Calculations with PBEsol in the unnamed code were used to determine at which pressure the maximum zone-centre phonon frequency without LO shift of CsPbI3 (cubic perovskite) comes to 89 cm⁻¹, within 2 cm⁻¹. Runs are available at 0, 0.5, 1 and 2 GPa and at no other settings, which means the setting in question can only be one of these.

The search begins at 0 GPa, where the result is 77 cm⁻¹. With the first run placed at an extreme setting and its result too low, the remaining choices all lay on one side of it. The search therefore continued with 1 GPa, and the result there was 97 cm⁻¹. From a straight line through the last two runs, the target should be reached at about 0.60 GPa. The next run is therefore made at 0.5 GPa, the nearest setting available, and gives 88 cm⁻¹. Since the value is within the tolerance, the search ends at this run, having used three runs in total.

For reference, the runs discussed so far are listed below in chronological order.

```json
[
  {"pressure (GPa)": 0, "max. phonon at Γ, no LO shift (cm⁻¹)": 77},
  {"pressure (GPa)": 1, "max. phonon at Γ, no LO shift (cm⁻¹)": 97},
  {"pressure (GPa)": 0.5, "max. phonon at Γ, no LO shift (cm⁻¹)": 88}
]
```